Goal: find the biaxial strain in the (001) plane that gives Cu2AgPd3Sn2 (Pm) a density of 10.143 g/cm³, to within 0.010 g/cm³. Each run is a MACE-MPA-0 calculation in MACE. We can only run the calculations at -0.8, 0, +0.8 and +1.6 %.

The first run, at 0 %, gives 10.081 g/cm³. So far the result is too low. We know that stretching a crystal usually lowers its density. This points to -0.8 %, which gives 10.140 g/cm³. That matches 10.143 g/cm³ within the tolerance, and the search is done.